## Finding a crystal with a given electron affinity among single layers

The task is to find which of 11 single layers has an electron affinity of 4.12 eV, within 0.06 eV. For this, the electron affinity of one candidate after another is calculated with optB88-vdW, using VASP. The structures were not relaxed in these calculations. They had already been relaxed with PBE+D3(BJ).

Before the search is started, the known values of band gap for the candidates are listed, taken from earlier calculations.

| candidate | band gap (eV) |
|---|---|
| WS2 | 1.9 |
| GaS | 2.5 |
| ZrHfS4 | 1.1 |
| InSe | 1.6 |
| BiSbTe3 | 0.9 |
| Bi2S2O | 1.0 |
| SnPbI6 | 0.7 |
| Bi2Se3 | 1.0 |
| Ta2GaBiSe8 | 0.4 |
| BiIO | 1.6 |
| CdI2 | 2.3 |

From earlier results it is known that, for single layers, the electron affinity is mostly smaller when the band gap is larger. This rule, which is limited to single layers, is followed here.

The calculation is first made for Bi2Se3, giving 5.22 eV. The value is too high. The next candidate is therefore CdI2, whose band gap of 2.3 eV is larger, and 4.15 eV is found for it. The target, 4.12 eV, is met within the tolerance, so the search ends with this crystal after two runs.